This search concerns LaSF (P4/nmm). We want its density to come to 5.636 g/cm³, within 0.010 g/cm³, by choosing the biaxial strain in the (001) plane. Each setting is calculated with PBEsol in VASP. The calculations can be done only at -1.5, 0, +1.5 and +3 %.

The first setting tried is 0 %. It yields 5.712 g/cm³. The result so far is too high. We know that stretching a crystal usually lowers its density. So the next run uses +1.5 %. It gives 5.633 g/cm³. This result matches 5.636 g/cm³ within the tolerance. So the search is complete. By interpolation between the runs, the value 5.636 g/cm³ lies at about +1.44 %.